Finding a target maximum zone-centre phonon frequency without LO shift among crystals of space group P-3m1

We look among 13 crystals of space group P-3m1 for one with a maximum zone-centre phonon frequency without LO shift of 582.35 cm⁻¹, within 20.00 cm⁻¹. The maximum zone-centre phonon frequency without LO shift is calculated with MACE-MPA-0 in MACE, one candidate after another. For each candidate, the bulk modulus is already known from earlier calculations, and we list it below.

| candidate | bulk modulus (GPa) |
|---|---|
| Mg2PbS3 | 65 |
| LaCd2Ge2 | 56 |
| Co2PdSi6 | 175 |
| NiRu2 | 246 |
| Sc2GaInO6 | 148 |
| NaLiFe4O6 | 130 |
| Ge3SeS2 | 67 |
| LuScO3 | 161 |
| CoNi3Cu2Sn6 | 94 |
| Zn3Te2Se | 55 |
| HfNb2O6 | 280 |
| LiNiSn2 | 37 |
| ZrNbC2 | 239 |

The search is guided by a trend seen in earlier results for crystals of space group P-3m1, namely that those with a higher bulk modulus mostly also have a higher maximum zone-centre phonon frequency without LO shift.

The search opens with LiNiSn2, which gives 334.05 cm⁻¹. To raise the value, the next candidate is LuScO3, with a higher bulk modulus, namely 161 GPa. Its result is 582.83 cm⁻¹. This crystal therefore meets the target of 582.35 cm⁻¹ within the tolerance, and the search ends after two runs.